Target: surface energy of 0.34 J/m², tolerance 0.08 J/m². Candidates: 13 films with (111) faces. Method: MACE-MPA-0. Program: MACE. Calculations are made one candidate at a time.

Earlier calculations give the following values of mean nearest-neighbour distance for the candidates.

\begin{tabular}{lrrr}
\hline
candidate & crystal structure & film & mean nearest-neighbour distance (Å) \\
\hline
PdPt3(111) & Cu3Au type & 4.6 Å & 2.7778 \\
AlFe3(111) & Cu3Au type & 6.2 Å & 2.5201 \\
Co3Au(111) & Cu3Au type & 6.3 Å & 2.4874 \\
FeNi3(111) & Cu3Au type & 8.2 Å & 2.4458 \\
Te(111) & Pm-3m & 3.6 Å & 2.8392 \\
Al2Au(111) & antifluorite & 10.4 Å & 2.5865 \\
Li3As(111) & Cu3Au type & 6.8 Å & 2.7077 \\
In(111) & bcc & 7.7 Å & 3.1942 \\
AuPt3(111) & Cu3Au type & 6.9 Å & 2.8008 \\
Ru3Sb(111) & Cu3Au type & 4.5 Å & 2.6332 \\
NiSi2(111) & fluorite & 12.4 Å & 2.3194 \\
W(111) & bcc & 14.6 Å & 2.6838 \\
VAg3(111) & Cu3Au type & 9.5 Å & 2.8314 \\
\hline
\end{tabular}

In earlier results for films with (111) faces, crystals with a larger mean nearest-neighbour distance mostly had a lower surface energy, and this is used to direct the search.

The first candidate is W(111). Its surface energy is 4.00 J/m². Since the value exceeds the target, the search moves to a larger mean nearest-neighbour distance. Te(111), at 2.8392 Å, gives 0.32 J/m². The value lies within the tolerance around the target of 0.34 J/m², so this crystal is the one sought.